Locating a target estimated Vickers hardness among crystals of three elements

Calculations with PET-OMAD-S in UPET are made for one candidate at a time, to find which of 11 crystals of three elements has an estimated Vickers hardness of 18.1 GPa within 0.6 GPa. For each candidate, the volume per atom from earlier calculations is shown in the table.

\begin{tabular}{lrr}
\hline
candidate & structure & volume per atom (Å³) \\
\hline
InAlN2 & I-42d & 12.737 \\
Al4SbP3 & P-43m & 22.382 \\
AlB2N3 & Cmc2\_1 & 7.173 \\
In4As3P & I-42m & 27.508 \\
In3SbAs2 & I-4m2 & 30.296 \\
Al4Sb3As & R3m & 27.518 \\
GaInAs2 & P3m1 & 25.497 \\
In3SbP2 & I-4m2 & 28.219 \\
In5SbAs4 & Imm2 & 29.436 \\
Al4Sb3As & I-42m & 27.430 \\
B5As2P3 & R3m & 12.371 \\
\hline
\end{tabular}

Earlier results for crystals of three elements show that a larger volume per atom mostly goes with a lower estimated Vickers hardness. This is used to guide the choice.

As the first candidate, InAlN2 is calculated, and its estimated Vickers hardness comes out as 11.2 GPa. This is too low, so a crystal with a smaller volume per atom is taken next: AlB2N3, with 7.173 Å³. It gives 30.4 GPa. Linear estimation from the last two results gives a volume per atom of about 10.737 Å³. The nearest remaining candidate, B5As2P3 (12.371 Å³), is calculated and gives 18.1 GPa. With this result, the search is concluded. This crystal meets the target.